Among 10 crystals of space group P-6m2, which one has an elastic constant C13 of 12.7 GPa to within 3.0 GPa? We calculate the elastic constant C13 with PW91 in SIESTA, taking one candidate at a time. For each candidate, the mean nearest-neighbour distance is already known from earlier calculations, and we list it below.

| candidate | mean nearest-neighbour distance (Å) |
|---|---|
| Ge2SnC | 2.2032 |
| Na3BrCl2 | 2.8873 |
| K10IN3 | 2.9091 |
| MgCdAsCl | 2.6827 |
| NbMoN2 | 2.1928 |
| KHfPBr2 | 2.7420 |
| Ge2PbC | 2.2253 |
| ZnCdAsCl | 2.6869 |
| TaInO2 | 2.2108 |
| ScV2BrN2 | 2.1176 |

The search is guided by a trend seen in earlier results for crystals of space group P-6m2, namely that those with a larger mean nearest-neighbour distance mostly have a lower elastic constant C13.

Starting with KHfPBr2, we obtain an elastic constant C13 of 16.9 GPa.

Since the value is too high, we choose Na3BrCl2, which has a larger mean nearest-neighbour distance of 2.8873 Å. The calculation yields 12.3 GPa.

Since the result falls within the tolerance, the search ends with this crystal.